Search among 9 crystals that contain antimony for a density of 5.422 g/cm³, tolerance 0.100 g/cm³. Each candidate run separately with WC in SIESTA.

Candidates and their mean atomic mass, known in advance:

```
candidate    structure  mean atomic mass (u)
LuScBiSb           R3m                 137.7
Al4B4Sb5As3       P3m1                  61.5
GeSb2Te2Se2       Imm2                 104.2
Ge2Sb2Te5           Cm                 114.1
GaInSb2            R3m                 107.0
CdNiSb4         P2_1/c                 109.7
BiSbSe3             C2                 113.5
GaIn2SbN2         P3m1                  74.9
CdCoSb4         P2_1/c                 109.7
```

Earlier results on crystals that contain antimony: mean atomic mass and density mostly rise together. A higher mean atomic mass usually means a higher density. This guides which candidate to try.

First calculation, LuScBiSb: 8.529 g/cm³.

The value is too high. With a lower mean atomic mass of 74.9 u, GaIn2SbN2 is next and gives 6.571 g/cm³.

Over target, so lower mean atomic mass next. Candidate Al4B4Sb5As3, mean atomic mass 61.5 u. Result: 4.760 g/cm³.

End of search. Going by the results and the rule used, the mean atomic mass we want is between 61.5 u and 74.9 u. No candidate left to try is in that window. Nearest so far: Al4B4Sb5As3 (4.760 g/cm³).